Finding a crystal with a set ionisation energy among films that contain sulfur

The aim is to find, among 11 films that contain sulfur, a crystal with an ionisation energy of 5.998 eV, to within 0.060 eV. Each candidate is calculated in turn with TPSS in VASP. Structures had been relaxed with r2SCAN prior to these runs.

Earlier calculations give the band gap of each candidate:

\begin{tabular}{lrrr}
\hline
candidate & crystal structure & film & band gap (eV) \\
\hline
CsCSN(100) & Pnma & 4.1 Å & 4.5 \\
Pb2SeS(100) & P4/nmm & 6.4 Å & 0.8 \\
Zn3SeS2(11-20) & P3m1 & 3.9 Å & 3.0 \\
Mg2SeS(100) & Pmmn & 9.4 Å & 1.4 \\
Cd3SeS2(010) & Imm2 & 12.6 Å & 1.5 \\
CdPb2S3(100) & Immm & 4.0 Å & 2.0 \\
K2S(111) & antifluorite & 8.5 Å & 2.3 \\
ThSO(100) & P4/nmm & 7.9 Å & 2.3 \\
BeS(10-10) & wurtzite & 17.7 Å & 3.6 \\
CdPbTeS(11-20) & R3m & 8.4 Å & 1.3 \\
Pb5Se2S3(010) & Immm & 6.1 Å & 1.6 \\
\hline
\end{tabular}

Within films that contain sulfur, earlier results link a larger band gap to a higher ionisation energy in most cases. I let this steer the search.

I start with Mg2SeS(100), which gives 4.919 eV.

That is too low, so I turn to a crystal with a larger band gap: Zn3SeS2(11-20), at 3.0 eV. It gives 6.015 eV.

This crystal meets the target, which ends the search after two runs.